Selecting from films with (010) faces that contain phosphorus by ionisation energy

This search covers 12 films with (010) faces that contain phosphorus. We seek an ionisation energy of 5.159 eV within 0.030 eV. Each candidate is calculated in turn with PBE in GPAW 26.7.0.

The band gap of the candidates, from earlier calculations, is listed below.

| candidate | crystal structure | film | band gap (eV) |
|---|---|---|---|
| AlIn4SbP4(010) | Cm | 6.3 Å | 0.627 |
| Al4InAs2P3(010) | Cm | 8.0 Å | 1.334 |
| AlGa2As2P(010) | Imm2 | 4.0 Å | 1.869 |
| CdP2(010) | Pna2_1 | 11.0 Å | 0.883 |
| P2Te3(010) | Pnma | 5.8 Å | 0.316 |
| In3AsP2(010) | Imm2 | 12.8 Å | 0.741 |
| Al4SbAsP2(010) | Cm | 4.1 Å | 1.970 |
| AlIn2As2P(010) | Cm | 4.2 Å | 1.807 |
| ZnSnAsP(010) | Cc | 12.3 Å | 0.563 |
| Al2SbP(010) | Cm | 6.2 Å | 0.206 |
| Al4As3P(010) | Cm | 10.0 Å | 0.858 |
| BaPSe3(010) | P2_1/c | 8.1 Å | 0.150 |

In earlier results for films with (010) faces that contain phosphorus, a higher ionisation energy mostly comes with a larger band gap. Candidates are chosen with this in mind.

The first candidate is Al4As3P(010). Its ionisation energy comes out at 5.405 eV.

Since the value is too high, we try P2Te3(010). Its band gap of 0.316 eV is smaller. The result is 4.784 eV.

By a straight line through the last two points, the target lies near a band gap of 0.643 eV. We take AlIn4SbP4(010), with 0.627 eV, and obtain 5.166 eV.

It meets the target within the tolerance. The search ends after three runs.